For WO3 (P2_1/c), the volume per atom is to reach 13.483 Å³, within 0.030 Å³. The strain along [010] under uniaxial stress needed for this is found with PET-MAD-S 1.6 calculations in UPET. Values can be obtained at -2, -1, 0 and +2 %, but not in between.

The first setting is 0 %. It gives 13.557 Å³. The next run uses -2 % and gives 13.226 Å³. This choice follows from the last result, which was too high, and from the fact that stretching a crystal usually gives it more volume.

Between -2 % and 0 %, the value passes the target. So -1 % is tried next. It gives 13.397 Å³. The search ends without a match. -1 % and 0 % are adjacent settings, and their results bracket 13.483 Å³. Neither is close enough. 0 % comes closest, at 13.557 Å³. Between the two, a straight line crosses 13.483 Å³ at about -0.5 %.